# A target mean nearest-neighbour distance among crystals of space group P6_3/mmc

I have 13 crystals of space group P6_3/mmc to choose from and want one with a mean nearest-neighbour distance of 2.775 Å, within 0.030 Å. The mean nearest-neighbour distance is calculated with MACE-MPA-0 in MACE, candidate by candidate. The following list shows the mean atomic mass of all candidates, which is available before the search begins.

| candidate | mean atomic mass (u) |
|---|---|
| AlAgO2 | 41.71 |
| Nb2GaC | 66.89 |
| InAg2 | 110.19 |
| BaTl2 | 182.03 |
| BaVS3 | 56.89 |
| NbCr2 | 65.63 |
| NiSb | 90.23 |
| FeNiGe | 62.39 |
| Nb2AlC | 56.20 |
| Ba3SrNb2O9 | 55.29 |
| Hf2S | 129.68 |
| KMgBO3 | 20.37 |
| GaInS3 | 56.14 |

Earlier results for crystals of space group P6_3/mmc show that those with a higher mean atomic mass mostly have a larger mean nearest-neighbour distance. I use this to guide my choice.

The first candidate is Ba3SrNb2O9. Its mean nearest-neighbour distance comes out as 2.188 Å.

The value falls short of the target, so I move to Hf2S, whose mean atomic mass of 129.68 u is higher. The calculation gives 2.643 Å.

That is too low, so I turn to a crystal with a higher mean atomic mass: BaTl2, whose mean atomic mass is 182.03 u. It gives 3.294 Å.

After three runs, I end the search here. Going by the results so far and the rule I used to choose candidates, the crystal I am looking for should have a mean atomic mass between 129.68 u and 182.03 u. None of the crystals I have not yet tried falls in that range. The closest I came was Hf2S, with 2.643 Å.